The question is which of 8 crystals of space group I-4m2 that contain selenium has a Grüneisen parameter of 0.67, within 0.01. The Grüneisen parameter is calculated for one candidate at a time with PET-OMAD-S in UPET.

The table below lists the Debye temperature for each candidate, taken from earlier calculations.

\begin{tabular}{lr}
\hline
candidate & elastic Debye temperature (K) \\
\hline
Zn2CdSe2S & 252.76 \\
Zn2HgSe2S & 227.59 \\
ZnCd2Se3 & 206.41 \\
Zn2CdSe3 & 233.96 \\
MgZn2Se3 & 252.51 \\
Zn2BeSe3 & 310.68 \\
BeCd2Se3 & 227.11 \\
MgZn2Se2S & 271.51 \\
\hline
\end{tabular}

For crystals of space group I-4m2 that contain selenium, earlier results point to a link: a higher Debye temperature usually comes with a larger Grüneisen parameter. The search uses this as a guide. For BeCd2Se3, the first candidate, the Grüneisen parameter comes out as 0.62. Too low. Next comes MgZn2Se3, whose Debye temperature is higher, at 252.51 K, and its result is 0.66. With this result, the crystal sought has been found.